The aim is to find the biaxial strain in the (001) plane at which the in-plane stress of Cu3AsS4 (Pmn2_1) reaches -1.116 GPa, within 0.300 GPa. This is determined by calculations with PBEsol in VASP. Calculations can be carried out only at the following settings: -1.5, -0.75, +0.75 and +1.5 %.

The first run, at -1.5 %, gives -2.622 GPa. At this stage the result was too low. It is known that more stretching needs more tensile stress. Accordingly, the search moved to +0.75 %, where the calculated value was 1.249 GPa. Drawing a straight line through the two latest results gives about -0.62 % for the target. The run is made at -0.75 %, the nearest available setting, and yields -1.289 GPa. This result lies within the tolerance, and the search ended.